The search ran over 10 crystals that contain titanium, looking for a shear modulus of 103 GPa within 3 GPa. Candidates were calculated one after another with MACE-MPA-0+D3(BJ) in MACE.

From earlier calculations we already had the volume per atom of each candidate, listed below.

| candidate | structure | volume per atom (Å³) |
|---|---|---|
| HfTi2SnO8 | Imm2 | 11.49 |
| Ca2TiSnO6 | Fm-3m | 12.36 |
| Mg2TiSiO6 | Cm | 9.90 |
| Ba2TiSnO6 | Fm-3m | 13.49 |
| SrTiO3 | R3m | 12.07 |
| SrTi2SnO6 | Fm-3m | 12.06 |
| ZrHf2TiS8 | C2/m | 21.06 |
| TiZnAs2S8 | C2 | 21.79 |
| SrCaTi2O6 | Fm-3m | 11.78 |
| Ti2SiGeN4O2 | P1 | 14.69 |

Earlier results for crystals that contain titanium showed that those with a larger volume per atom mostly had a lower shear modulus. We used that to guide the choice.

The search began with SrCaTi2O6, at 110 GPa. To bring the value down, the next pick had a larger volume per atom. It was Ca2TiSnO6, whose volume per atom was 12.36 Å³, and the result was 60 GPa. That was too low, so the next crystal had a smaller volume per atom. It was SrTi2SnO6, with 12.06 Å³, and it gave 102 GPa. This was the crystal we wanted, so we stopped there.